# Finding the pressure that gives AlB7P2N6 (Pm) a chosen lattice parameter b

Using GFN1-xTB in tblite, I searched for the pressure at which AlB7P2N6 (Pm) has a lattice parameter b of 2.534 Å, within 0.001 Å. The answer has to come from runs at 0, 0.5, 1 and 1.5 GPa, as I cannot run at any other setting.

The first run, at 0 GPa, gives 2.541 Å. The current value is too high. From physics, pressure usually shortens the lattice parameters. The next setting is therefore 0.5 GPa, and there the value is 2.534 Å. With this result the search is finished, after two runs in total.